## Locating the strain along [100] under uniaxial stress that gives YRu2ReSi2 (Cmmm) a chosen volume per atom

This brief seeks the strain along [100] under uniaxial stress that brings the volume per atom of YRu2ReSi2 (Cmmm) to 16.352 Å³ within 0.010 Å³, using SevenNet-0 in SevenNet 0.13.0. Only the following settings can be calculated: -2, -1, 0, +1 and +2 %.

The first run, at 0 %, gives 16.424 Å³.

The value so far is too high. Since stretching a crystal usually gives it more volume, the next setting is -1 %, which gives 16.354 Å³. That meets the target of 16.352 Å³ within the tolerance, and the search stops after two runs.